Finding a crystal of the desired volume per atom among crystals that contain germanium

The question was which of 14 crystals that contain germanium had a volume per atom of 14.215 Å³, within 0.700 Å³. The volume per atom was calculated with rev-vdW-DF2 in CP2K, one candidate at a time.

Before the search, the mean atomic mass of every candidate was available. These values are listed in the table that follows.

| candidate | mean atomic mass (u) |
|---|---|
| Ge2SeS (R-3m) | 64.1 |
| Pt6Si2Ge (P-6) | 144.4 |
| Si7GeSn2 (R3m) | 50.7 |
| Si4GeSn2C5 (Cm) | 40.2 |
| Y2Ge2Te5 (P-3m1) | 106.8 |
| Si5Ge2Sn (P3m1) | 50.5 |
| ScGeSbTe4 (R3m) | 107.1 |
| BaGe2 (CdI2 type) | 94.2 |
| HfGe5N8 (R-3m) | 46.7 |
| LaRhGe3 (I4mm) | 91.9 |
| Ti4Si3Ge (P2/m) | 43.5 |
| Hf3Si2Ge4 (C222) | 98.0 |
| Ge2As2Te5 (P-3m1) | 103.7 |
| TiTaSiGe (Pmmm) | 82.4 |

Previous results had indicated that, among crystals that contain germanium, a higher mean atomic mass usually meant a larger volume per atom, and candidates were chosen with this in view. The first crystal calculated was Si5Ge2Sn. Its volume per atom came out at 22.811 Å³. This was too high, so a crystal with a lower mean atomic mass was taken next: Si4GeSn2C5, whose mean atomic mass was 40.2 u. It gave 13.985 Å³. This crystal was therefore the one sought, and the search ended after two runs.